Which biaxial strain in the (0001) plane gives La2AlFeO6 (R-3) the wanted in-plane stress

For La2AlFeO6 (R-3), the biaxial strain in the (0001) plane is changed until the in-plane stress comes to −5.8 GPa, within 0.5 GPa. Method: PBE. Program: the unnamed code. Runs are available only at -1.5, -0.75, +0.75 and +1.5 %.

First run: +0.75 %, giving 2.6 GPa.

Current value: too high. It is known that more stretching needs more tensile stress. That points to −1.5 %, which gives −5.6 GPa. This meets the target of −5.8 GPa. No further runs.